A search over the biaxial strain in the (110) plane for a desired density in Ba2HfTiO6 (P4/mmm)

The question considered here is which biaxial strain in the (110) plane brings the density of Ba2HfTiO6 (P4/mmm) to 7.55 g/cm³, to within 0.01 g/cm³. It is answered by calculations in UPET with PET-OMAD-S. Runs were possible at -2.4, -1.6, -0.8 and 0 % only, and the discussion below is confined to these settings.

A first run is made at 0 %, yielding 7.39 g/cm³. At -0.8 %, the calculation gives 7.47 g/cm³. This setting was selected because the preceding value was too low and because stretching a crystal usually lowers its density. The straight line defined by the last two results crosses the target at roughly -1.60 %. The run at -1.6 %, the nearest setting, gives 7.55 g/cm³. This lies within the tolerance, and the search therefore ends after three runs.